The search described below seeks the biaxial strain in the (100) plane at which YSc2N3 (C2/m) has a volume per atom of 12.67 Å³, within 0.01 Å³, with every run done with PBE in Quantum ESPRESSO. Runs are available at -0.5, 0, +0.5 and +1 % and at no other settings, which means the setting in question can only be one of these.

Starting at 0 %, the calculation gives 12.57 Å³. It is known that stretching a crystal usually gives it more volume. With the current value too low, this pointed the search toward +1 %, and the run there gave 12.76 Å³. A straight line through the last two runs reaches the target at about +0.53 %, so the nearest available setting, +0.5 %, is taken next and gives 12.67 Å³. Since the value is within the tolerance, the search ends at this run, having used three runs in total.